The question is at which pressure the lattice parameter a of Al2CoCu (P4/mmm) reaches 2.796 Å, within 0.002 Å. Calculations with PBEsol in VASP answer it. Runs can be carried out at 0, 2.5, 5, 7.5 and 10 GPa and at no other settings.

The search starts at 0 GPa. The result is 2.841 Å. The current value is too high. From physics, pressure usually shortens the lattice parameters. The search therefore moves to 5 GPa. This run gives 2.818 Å.

A linear estimate from the last two runs puts the target near 9.8 GPa. The closest setting that can be used is 10 GPa. The run there gives 2.797 Å. This is within the tolerance of the target. The search stops here.